# Adjusting share of Ga replaced by Al to reach a chosen mean nearest-neighbour distance in GaP (zinc blende)

For GaP (zinc blende), the mean nearest-neighbour distance depends on the share of Ga replaced by Al. Runs with PET-OMAD-S in UPET 0.3.1 find the share of Ga replaced by Al that gives 2.361 Å, within 0.001 Å. The choice of setting is limited to 0, 25, 50, 75 and 100 %.

Start at 0 %. The run gives 2.355 Å. The value from the first run is too low. That run used an extreme setting, so only one direction is left. We take 50 % next. The result is 2.361 Å. This is close enough. The search stops.